### Finding the pressure that gives TiAlW (P-6m2) a chosen density

At which pressure does the density of TiAlW (P-6m2) reach 9.044 g/cm³, within 0.020 g/cm³? Calculations with PET-OMat-S in UPET answer this. For this question the available settings are 0, 2.5, 5 and 7.5 GPa. No other values can be computed.

Starting at 0 GPa, the calculation gives 8.911 g/cm³. Here the value is too low, and pressure raises the density. This points to 5 GPa as the next setting, which yields 9.177 g/cm³. Drawing a straight line through the two latest points puts the target at roughly 2.5 GPa. At 2.5 GPa, the nearest available setting, the result is 9.040 g/cm³. This is close enough to the target to fall within the tolerance, and the search finishes with three runs.

The table below lists every run described above, in the order in which it was made.

```
pressure (GPa)  density (g/cm³)
0                         8.911
5                         9.177
2.5                       9.040
```